The task is to find the biaxial strain in the (110) plane that brings the Fermi velocity of CsO2 (I4/mmm) to 0.88 ×10⁵ m/s. A deviation of up to 0.01 ×10⁵ m/s is accepted. We use r2SCAN in the unnamed code. The available settings are 0, +1, +2 and +3 %. No others can be used.

The search begins at 0 %, with a result of 0.91 ×10⁵ m/s. The search started from an extreme setting. That run gave a value that was too high. All remaining settings therefore lie on one side. The next choice was +2 %, which gave 0.85 ×10⁵ m/s.

Drawing a straight line through the last two results gives about +1.0 %. The run at +1 %, the nearest setting, yields 0.88 ×10⁵ m/s. This is within the tolerance, and the search ends.